The task is to identify, from 10 crystals that contain aluminium, a crystal whose elastic constant C11 equals 313.69 GPa within 7.00 GPa. I proceed candidate by candidate, calculating the elastic constant C11 with PBEsol in VASP. The table below gives the formation energy for each candidate, as obtained in earlier calculations.

```
candidate  structure  formation energy (eV/atom)
AlIn2Sb2P      I-4m2                      -0.102
ScAlP2        P4/mmm                      -0.861
Al4P3N         P-43m                      -0.637
ScAl2N3         P3m1                      -1.484
NbAlRh2       P4/mmm                      -0.790
ScAlAu2      Heusler                      -0.743
Al2TeC           R3m                       0.069
Y2AlInN4        P3m1                      -1.056
Al2InP3         P3m1                      -0.428
TiTaAlRu        P4mm                      -0.320
```

In earlier results for crystals that contain aluminium, the formation energy and the elastic constant C11 have mostly moved in opposite directions, a higher formation energy going with a lower elastic constant C11. I follow this trend in picking the next candidate. For Al2InP3, the first candidate, I obtain 140.31 GPa. This is too low, so I turned to a crystal with a lower formation energy: Y2AlInN4, whose formation energy is -1.056 eV/atom. It gives 188.67 GPa. As the value is too low, I went on to ScAl2N3, whose formation energy of -1.484 eV/atom is lower. The calculation gives 307.80 GPa. This is the crystal I was looking for, so the search ends here, after three runs.